Among 9 films with (11-20) faces, we seek a crystal whose electron affinity equals 3.34 eV to within 0.10 eV. Candidates are calculated one after the other with PBEsol, using GPAW 26.7.0.

Values of the band gap are available for every candidate from prior calculations. They are given in the table.

```
candidate        crystal structure                    film  band gap (eV)
SrAl2Si2(11-20)                  –  8 Å, Sr at the surface            0.4
LaYO3(11-20)                  P3m1                   7.6 Å            2.9
K4ZnP2(11-20)                 R-3m                   5.6 Å            0.6
ZnSiP2(11-20)                  R3m                   7.6 Å            0.5
AlBP2(11-20)                   R3m                   8.8 Å            0.4
Al2SbP(11-20)                 P3m1                  10.2 Å            0.9
BaAg2S2(11-20)               P-3m1                   6.5 Å            1.1
AlCdAsSe(11-20)                R3m                   8.2 Å            1.7
Al2InP3(11-20)                P3m1                   5.9 Å            0.5
```

The selection relies on a trend found earlier for films with (11-20) faces: a larger band gap mostly accompanies a smaller electron affinity. Starting with K4ZnP2(11-20), one obtains 1.44 eV. Too low a result calls for a smaller band gap. The candidate SrAl2Si2(11-20), at 0.4 eV, gives 3.29 eV. This crystal is therefore the one sought, and the search ends.